For TiAl6Ru3 (Amm2), the question is which pressure yields a volume per atom of 14.04 Å³ within 0.07 Å³. Calculations with PBEsol, carried out in the unnamed plane-wave code, provide the answer. No settings other than 0, 5, 10 and 20 GPa were considered in the runs.

The first run, at 10 GPa, gives 13.27 Å³.
The current value is too low, and the physics offers a clear guide here: pressure lowers the volume per atom. Following this, the search turns to 5 GPa, where the value is 13.61 Å³.
From a linear estimate based on the last two runs, the target should lie near -1.3 GPa. A run at the nearest available setting, 0 GPa, gives 14.00 Å³.
The value falls within the tolerance, and the search stops here, having used three runs.

All runs mentioned in this section appear in the table below, listed chronologically.

| pressure (GPa) | volume per atom (Å³) |
|---|---|
| 10 | 13.27 |
| 5 | 13.61 |
| 0 | 14.00 |